Using VASP 6.6.1 with PBEsol, we search for the strain along [001] under uniaxial stress at which FeWO4 (P2/c) has a density of 7.773 g/cm³, to within 0.005 g/cm³. Runs can be done at -2, -1, 0, +1 and +2 %, but not at any setting in between or beyond.

Our starting point is −2 %, which gives 7.837 g/cm³.

So far the value is too high. Since stretching a crystal usually lowers its density, the next setting to try is 0 %, which gives 7.776 g/cm³. This result is close enough, so no further runs are needed.